Thickness of a film with (100) faces needed for a target mean nearest-neighbour distance in Ti2InNi2 (P4_2/mnm)

Target: mean nearest-neighbour distance of Ti2InNi2 (P4_2/mnm) at 2.492 Å ± 0.002 Å. Variable: thickness of a film with (100) faces. Method PET-OMAD-S, program UPET. Runs are available only at 3.4, 6.8, 10.3 and 13.7 Å.

At 10.3 Å: 2.480 Å. To see which way to go from a value that is too low, run at 13.7 Å. It gives 2.492 Å. This is within the tolerance around the target of 2.492 Å, so the search ends here after two runs.